We look among 14 crystals of space group P4/m for one whose shear modulus is 91.23 GPa, to within 3.00 GPa. Each candidate is calculated separately with PBEsol in the unnamed code.

The table lists the formation energy of every candidate, taken from earlier calculations.

| candidate | formation energy (eV/atom) |
|---|---|
| Ta2In3 | 0.228 |
| Ta2Al3 | -0.236 |
| VCrNi8 | -0.113 |
| Li2WGeO6 | -1.976 |
| Li2NbVO6 | -2.351 |
| Li2WPbO6 | -1.656 |
| Ta2Ga3 | -0.190 |
| Li2HfWO6 | -2.513 |
| BaSrCa8 | 0.018 |
| Li2NbSbO6 | -2.054 |
| Li2NbBiO6 | -1.780 |
| Ti4NbRu5 | -0.648 |
| Li2WSnO6 | -1.962 |
| Li2TiWO6 | -2.436 |

The choice is guided by earlier results for crystals of space group P4/m, in which a higher formation energy mostly meant a lower shear modulus.

First candidate: Ta2In3. Its shear modulus comes out at 46.05 GPa. Below target. Next is Li2WPbO6, with a lower formation energy of -1.656 eV/atom. Result: 59.44 GPa. Too low. So next a crystal with a lower formation energy: Li2HfWO6, whose formation energy is -2.513 eV/atom. It gives 91.46 GPa. This crystal meets the condition, and the search ends here.